Calculations with PBE in Quantum ESPRESSO 7.5 are made, candidate by candidate, to find which of 11 crystals that contain indium reaches a minimum direct gap of 0.51 eV within 0.07 eV.

The table below lists the formation energy of each candidate, taken from earlier calculations.

```
candidate,formation energy (eV/atom)
YAl2Ga4InN8 (Cm),-0.663
Al5In2As5P2 (R3m),-0.418
YIn3N4 (R-3m),-0.206
Al2In5N7 (R-3m),-0.007
Ba4NbInO8 (C2/m),-2.593
GaInB2N4 (P-42m),-0.162
Al3In5O12 (P1),-1.986
AlGa3InN5 (Imm2),-0.499
ScInO3 (P3m1),-2.423
In3BiO6 (R3),-1.379
LiInO2 (P-6m2),-1.627
```

For crystals that contain indium, earlier results indicate that the minimum direct gap is mostly smaller where the formation energy is higher. Candidates are chosen accordingly.

The search starts with LiInO2, which gives 0.85 eV. A higher formation energy is sought because the last value is too high. The candidate In3BiO6 (-1.379 eV/atom) is taken and gives 2.32 eV. The result for In3BiO6 moved away from the target, against the rule of thumb, so the formation energy is not all that counts. The search is continued. With the result too high, Al2In5N7 is calculated next, as its formation energy of -0.007 eV/atom is higher. The value obtained is 0.53 eV. This crystal is therefore the one sought, and the search ends after three runs.